Reaching a set density in Co3Pd2 (R-3m) by varying the biaxial strain in the (001) plane

Goal: find the biaxial strain in the (001) plane at which Co3Pd2 (R-3m) has a density of 10.405 g/cm³ (±0.020 g/cm³). All runs used PBEsol in VASP. Runs are only available at -0.8, 0, +0.8 and +1.6 %.

A first run at +1.6 % gives 10.300 g/cm³. Since stretching a crystal usually lowers its density and the value so far is too low, +0.8 % is the next setting to try. It gives 10.410 g/cm³. That is within the tolerance, so the search stops here.